# Locating a desired value of ionisation energy among films with (11-20) faces

To find which of 14 films with (11-20) faces reaches an ionisation energy of 4.551 eV to within 0.070 eV, candidates were calculated in turn using PBEsol as implemented in GPAW.

For each candidate, the band gap had already been calculated. These values are as follows.

```
candidate        crystal structure             film  band gap (eV)
Ga3SbAsP(11-20)               P3m1            8.1 Å           0.86
In3SbAs2(11-20)               P3m1            8.8 Å           0.76
Si(11-20)                 P6_3/mmc  9.6 Å, H-capped           1.23
SrZn2Sb2(11-20)              P-3m1            4.5 Å           1.22
ZnCdTeSe(11-20)                R3m            8.6 Å           1.50
CaGe2(11-20)                P6_3mc            8.0 Å           0.39
InSb(11-20)               wurtzite            9.2 Å           1.02
ZnS(11-20)                wurtzite            9.5 Å           2.61
Mg2BrCl3(11-20)              P-6m2            8.6 Å           3.13
In3AsPN(11-20)                P3m1            8.0 Å           0.61
Si7C(11-20)                   P3m1            9.1 Å           0.43
CdHg2S3(11-20)                P3m1            6.2 Å           1.13
Sc2TeSeO(11-20)                R3m            5.5 Å           1.33
Pb2SeS(11-20)                 P3m1            6.3 Å           0.42
```

The choice was guided by earlier results for films with (11-20) faces, in which a larger band gap usually accompanied a higher ionisation energy.

A calculation for ZnS(11-20), the first candidate, yields 6.151 eV.

The result lies above the target, and the search moves to a smaller band gap. For In3AsPN(11-20) (0.61 eV) the calculation yields 5.114 eV.

As the value is above the target, CaGe2(11-20) is chosen next for its smaller band gap of 0.39 eV, and it gives 4.201 eV.

The straight line connecting the two most recent results reaches the target at a band gap of about 0.47 eV, so Si7C(11-20), with 0.43 eV, is calculated next. It gives 4.948 eV.

Too high a value calls for a smaller band gap, so Pb2SeS(11-20), with 0.42 eV, follows and gives 4.635 eV.

The search ended without a match. Taken together, the results and the rule that guided the search place the sought crystal at a band gap between 0.39 eV and 0.42 eV, yet none of the remaining candidates falls within that interval. The closest value obtained was that of Pb2SeS(11-20), at 4.635 eV.